**Searching crystals of space group Amm2 for a wanted volume per atom**

We search 11 crystals of space group Amm2 for a volume per atom of 11.9 Å³, within 0.5 Å³. Each candidate needs its own calculation. These use PET-OMat-S in UPET. The mean atomic mass is already known for each candidate. The table lists it.

```
candidate     mean atomic mass (u)
Fe6CoPt                      73.64
SiGe7                        67.06
TiAl3CuPt                    64.57
Zr3V2MoSi3                   61.75
Ga4SbAs2P                    72.68
Si4GeC3                      27.63
Au4GePbP4                   119.16
Nb2CrWN4                     59.71
Mn3Co3Ge2                    60.86
Ti3AlCoNiRh2                 61.75
W3MoSi7Ge                    76.39
```

We know something about crystals of space group Amm2 from earlier results. Their mean atomic mass and volume per atom mostly rise together. So a candidate with a higher mean atomic mass likely has a larger volume per atom.

We start with Ti3AlCoNiRh2. The result is 14.0 Å³.

The result is above the target. The next candidate should have a lower mean atomic mass. We take Nb2CrWN4, whose mean atomic mass is 59.71 u. It gives 10.3 Å³.

The last result is too low. We therefore try Mn3Co3Ge2, whose mean atomic mass of 60.86 u is higher. This gives 12.0 Å³.

The result is close enough to the target. This crystal is the answer.